The aim of this search is to find the biaxial strain in the (001) plane at which the minimum direct gap of Na4Br3Cl (Pm-3m) reaches 5.234 eV, within 0.009 eV. Each setting is checked by a calculation with r2SCAN in VASP. Runs are possible only at the following settings: -1, 0, +1 and +2 %.

Starting at −1 %, the workflow obtains 5.290 eV. With the starting setting at the edge of what is available and its result above the target, the search can only proceed in one direction. It moves to 0 %, where the calculation returns 5.232 eV. After two runs, the setting 0 % gives 5.232 eV, close enough to 5.234 eV to end the search.